Crystals of space group I-42d screened for a target effective hole mass

This memo describes a search among 12 crystals of space group I-42d for a crystal whose effective hole mass is 0.54 mₑ, within 0.05 mₑ. Each candidate is calculated in turn with LDA in SIESTA 5.4.2.

The table below lists the band gap of every candidate, taken from earlier calculations.

| candidate | band gap (eV) |
|---|---|
| NaAlS2 | 3.579 |
| MgSiN2 | 3.388 |
| AlAuTe2 | 0.375 |
| LiAlS2 | 3.200 |
| NaAlTe2 | 2.223 |
| MgZnO2 | 2.155 |
| CdSiAs2 | 0.690 |
| ScCuSe2 | 1.130 |
| AlAuS2 | 1.049 |
| NaAlSe2 | 2.602 |
| AgGaS2 | 1.082 |
| Al2CO | 1.789 |

For crystals of space group I-42d, earlier results indicate that the effective hole mass is mostly larger where the band gap is larger. The choice of candidates follows this trend.

Starting with LiAlS2, the calculated effective hole mass is 0.67 mₑ. Since the value is too high, the next choice is NaAlSe2, with a smaller band gap of 2.602 eV. The result is 0.52 mₑ. That value is close enough to 0.54 mₑ, so this crystal is the one sought, found after two runs.